Picking from crystals that contain oxygen by mean nearest-neighbour distance

The aim is a crystal with a mean nearest-neighbour distance of 2.09 Å, within 0.03 Å, chosen from 10 crystals that contain oxygen. Candidates are calculated one by one with r2SCAN+D3(BJ)-ATM in the unnamed plane-wave code.

Each candidate comes with a known mean atomic mass, given in this table.

| candidate | mean atomic mass (u) |
|---|---|
| MgZnSi2O6 (I222) | 24 |
| CuScO2 (P6_3/mmc) | 35 |
| ZnCO3 (R-3c) | 25 |
| ZrSiO4 (P2/c) | 31 |
| CaTiO3 (P4mm) | 27 |
| Zr4HfO10 (Immm) | 47 |
| ZrGeO4 (P2/c) | 38 |
| ZnIn2SnO6 (P-6m2) | 51 |
| KBa4Sb3O (I4/mcm) | 108 |
| LaAgSO (P3m1) | 74 |

Within crystals that contain oxygen, earlier results point to a trend: the mean atomic mass and the mean nearest-neighbour distance mostly increase together. I choose the next candidate with this in mind. To begin, I calculate CuScO2 and obtain a mean nearest-neighbour distance of 1.89 Å. That is too low, so I turn to a crystal with a higher mean atomic mass: Zr4HfO10, at 47 u. It gives 2.19 Å. Drawing a straight line through the two latest points, I expect the target at a mean atomic mass of about 43 u. I take ZrGeO4, at 38 u, the nearest one left, and obtain 1.90 Å. So the search finds nothing. My results, read together with the rule behind the search, put the wanted mean atomic mass between 38 u and 47 u, yet I have no untried candidate in that range. For reference, the closest value was the one for Zr4HfO10, 2.19 Å.